This section identifies which of 13 crystals that contain gallium reaches a minimum direct gap of 1.4 eV to within 0.1 eV. Each candidate is calculated in turn with PBEsol in FLEUR MaX-R8.1. The calculations start from structures previously relaxed with LDA.

The mean atomic mass, known beforehand for all candidates, is given in the table below.

| candidate | structure | mean atomic mass (u) |
|---|---|---|
| GaInN2 | P3m1 | 53.1 |
| Ga2InAs2P | P3m1 | 72.5 |
| La2ScGaO6 | P4/mmm | 48.8 |
| MgGa2O4 | spinel | 32.5 |
| Ba2GaInO4F2 | I4/mmm | 56.1 |
| Sc2GaIn2N5 | R3m | 45.9 |
| GaB2SbAs2 | P3m1 | 60.5 |
| ScGaIn2O6 | R3 | 44.0 |
| AlGaO3 | R3c | 28.9 |
| Y6GaInN8 | C2/m | 51.9 |
| Ba2ScGaO4F2 | I4/mmm | 49.1 |
| GaBSbP | P3m1 | 58.3 |
| GaP | wurtzite | 50.3 |

The choice of candidates follows a trend from earlier results for crystals that contain gallium: a higher mean atomic mass mostly comes with a smaller minimum direct gap. AlGaO3 is calculated first and gives a minimum direct gap of 4.3 eV. To lower the result, we select GaInN2, with a higher mean atomic mass of 53.1 u. Its value is 0.4 eV. A straight line through the last two results puts the target at a mean atomic mass of about 46.9 u. Of the remaining candidates, Sc2GaIn2N5 comes nearest (45.9 u), and it gives 2.0 eV. The linear estimate from the last two results places the target near a mean atomic mass of 48.6 u. The closest remaining candidate is La2ScGaO6, at 48.8 u, which yields 2.8 eV. The result for La2ScGaO6 moved away from the target, against the rule of thumb, so the mean atomic mass is not the only factor. The search continues. Since the result exceeds the target, the next candidate has a higher mean atomic mass. This is Y6GaInN8 (51.9 u), which gives 0.8 eV. Drawing a straight line through the last two points gives a mean atomic mass of about 51.0 u for the target. GaP, with 50.3 u, is the nearest of those left and gives 1.4 eV. The search is thus complete after six runs, with this crystal as the result.